For GaMo3 (Pm-3n), I want to know at which biaxial strain in the (001) plane the density equals 9.51 g/cm³ to within 0.02 g/cm³. I run GPAW with PBE at a series of settings to find out. I have set up calculations at 0, +0.75, +1.5 and +2.25 % only. Settings between these values are not possible.

My first calculation was at 0 %. The result is 9.71 g/cm³. The value so far was too high. Since stretching a crystal usually lowers its density, I moved to +0.75 %, on the side this points to, and obtained 9.61 g/cm³.

Fitting a line to the last two runs puts the target at about +1.50 %, so I went to +1.5 % as the nearest setting. It gives 9.51 g/cm³. This result lies within the tolerance, and I ended the search at this point.